This search aimed to find the biaxial strain in the (0001) plane that brings the volume per atom of Fe3GeSn (R3m) to 14.48 Å³, within 0.03 Å³. All runs used MACE-MPA-0 in MACE 0.3.16. The possible settings were -2.25, -1.5, -0.75 and 0 %, and runs were restricted to these.

The search began at 0 %. The result was 15.04 Å³.

Because stretching a crystal usually gives it more volume and the last result was too high, the next setting followed directly: −1.5 %. Its run gave 14.68 Å³.

A linear estimate from the last two runs gave about −2.33 %. At −2.25 %, the nearest available setting, the result was 14.50 Å³.

The value was within the tolerance, so we stopped after three runs.